Which of the crystals that contain hafnium reaches a target formation energy

The question is which of 11 crystals that contain hafnium has a formation energy of -1.911 eV/atom, within 0.100 eV/atom. To answer it, the formation energy is calculated with PBEsol in GPAW, one candidate after the other. Each candidate is listed here with its mean atomic mass, which needs no new calculation.

```
candidate          mean atomic mass (u)
Hf4Sn3 (P6/mmm)                   152.9
Zr3HfSe8 (I-42m)                   90.3
HfTi2WO8 (Pm)                      48.8
Hf3Si3N8 (C2)                      52.3
HfWO4 (P4/nmm)                     71.1
HfCo2Si2 (I4/mmm)                  70.5
Hf2VC3 (P2_1/m)                    74.0
ZrHfO4 (C2/m)                      55.6
HfSnSe4 (P-4m2)                   102.2
HfGe3O8 (Amm2)                     43.7
ZrHfAlPd (F-43m)                  100.8
```

Within crystals that contain hafnium, those with a higher mean atomic mass have mostly shown a higher formation energy in earlier results, and this guides the search. For HfCo2Si2, the first candidate, the calculated formation energy is -0.821 eV/atom. The result lies above the target. The next candidate therefore has a lower mean atomic mass: HfGe3O8, at 43.7 u, which gives -1.980 eV/atom. That matches the target of -1.911 eV/atom, so this is the crystal that was sought.